It is to be determined at which pressure the maximum atomic spin moment of Ti2Al5Co (P4/mmm) is 0.677 μB, with a tolerance of 0.007 μB. PBEsol calculations in GPAW 26.7.0 are used for this. Runs are possible at 0, 1.5, 3 and 4.5 GPa and at no other settings.

A first run was made at 0 GPa, giving 0.811 μB. The first run used an extreme setting and gave too high a value. The search can therefore proceed in one direction only, and 1.5 GPa is selected next. The result is 0.770 μB. Drawing a straight line through the last two results gives about 4.9 GPa for the target. At 4.5 GPa, the nearest setting available, 0.678 μB was found. The value is accepted, since it falls within the tolerance of the target. The search ends after three runs.